### Biaxial strain in the (0001) plane as a means of adjusting the minimum direct gap of PbI2 (CdI2 type)

Calculations with PBE0 in PySCF 2.15.1 were used to find the biaxial strain in the (0001) plane at which PbI2 (CdI2 type) has a minimum direct gap of 3.60 eV, within 0.01 eV. Structural relaxation was carried out earlier with a separate method, rev-vdW-DF2. The calculations are limited to -3, -1.5, 0, +1.5 and +3 %.

A first calculation at +1.5 % yielded 3.52 eV.

The result fell short of the target. A second run at -1.5 % was needed to see which way to move, and it gave 3.57 eV.

From the last two runs, a linear estimate puts the target at about -3.3 %. The run at the nearest setting, -3 %, yielded 3.60 eV.

This meets the tolerance. In total, the search required three runs.